### AlGa7As8 (Cm): setting the strain normal to the plane by biaxial strain in the (100) plane

Sought here is the biaxial strain in the (100) plane that gives AlGa7As8 (Cm) a strain normal to the plane of 0.99 % within 0.09 %. The values come from PBE in GPAW. Sampling is restricted to -2, -1, +1 and +2 %, with nothing in between.

A first calculation at +2 % returns −0.89 %. The value so far is too low. Since a crystal that is stretched in a plane usually gets thinner across it, the next run moves to −1 %, which gives 0.47 %.

By a linear estimate, the target lies at about −2.1 %. Running at the nearest setting, −2 %, yields 0.95 %. This falls within the tolerance, so the search for 0.99 % ends with three runs.